The goal is the share of Mo replaced by Nb that brings the mean nearest-neighbour distance of Mo (bcc) to 2.74 Å, with a tolerance of 0.01 Å. The runs use PBE in VASP 6.6.1. The search is limited to the settings 0, 25, 50, 75 and 100 %.

We start at 100 % and obtain 2.86 Å. Because the first run already sits at an extreme setting and its value is too high, the search can only move in one direction. The next run takes 50 % and yields 2.79 Å. From a linear estimate on the last two points, the target lies at about 14 %. The run at the nearest setting, 25 %, gives 2.77 Å. The last step moved in the right direction but not far enough, so the next run goes further, to 0 %. It gives 2.74 Å. This lies within the tolerance of the target, so the search ends here.

The table below lists all runs described above in the order in which they were made.

```
share replaced (%)  mean nearest-neighbour distance (Å)
100                                                2.86
50                                                 2.79
25                                                 2.77
0                                                  2.74
```